**Identification of a crystal with a specified elastic constant C33 among crystals of space group R3m**

Which of 10 crystals of space group R3m has an elastic constant C33 of 349 GPa, within 10 GPa? Candidates were calculated one at a time using PET-OMAD-S in UPET.

The table below records the mean nearest-neighbour distance of each candidate, as obtained in earlier calculations.

| candidate | mean nearest-neighbour distance (Å) |
|---|---|
| Si5Pb3 | 2.487 |
| GaAl3As4 | 2.456 |
| Ga3In2As4P | 2.459 |
| Hg5Te4Se | 2.771 |
| HfTi3CN3 | 2.139 |
| ScAlB2N4 | 1.680 |
| ZrAgTeSe | 2.796 |
| YSc2InN4 | 2.289 |
| Hg5Se4S | 2.620 |
| AgAuSn | 2.827 |

The candidates were ordered using a trend found in earlier results for crystals of space group R3m: those with a larger mean nearest-neighbour distance mostly had a lower elastic constant C33.

The initial candidate, HfTi3CN3, yielded an elastic constant C33 of 436 GPa. With the result too high, the search moved to a larger mean nearest-neighbour distance: YSc2InN4 (2.289 Å), which gave 351 GPa. This crystal satisfied the criterion, and the search was closed.